Goal: find the biaxial strain in the (001) plane at which the volume per atom of Fe3Pd3Pt2 (P-4m2) reaches 14.59 Å³, within 0.02 Å³. We run MACE-MPA-0 calculations in MACE 0.3.16. The setup allows runs at 0, +1.5, +3 and +4.5 % and at no other settings.

First run at 0 %: 14.44 Å³.

So far the value is too low, and stretching a crystal usually gives it more volume. This points to +1.5 % as the next setting. It gives 14.60 Å³. This meets the target of 14.59 Å³, so no further runs are needed.